Which strain along [001] under uniaxial stress gives Hf8N5 (P-4m2) the volume per atom we want

Here's the question. At what strain along [001] under uniaxial stress does the volume per atom of Hf8N5 (P-4m2) reach 14.12 Å³, within 0.02 Å³? We answer it with PBEsol calculations in VASP. The choices are 0, +1.2, +2.4 and +3.6 %. Those are the only settings we can run.

First run: 0 %. Result: 13.92 Å³. Our value is too low. Because stretching a crystal usually gives it more volume, the next step is +1.2 %. It gives 14.02 Å³. The straight line through the last two results reaches the target near +2.4 %. So next is +2.4 %, the closest we have. That gives 14.11 Å³. That is close enough to 14.12 Å³. The search is done after three runs.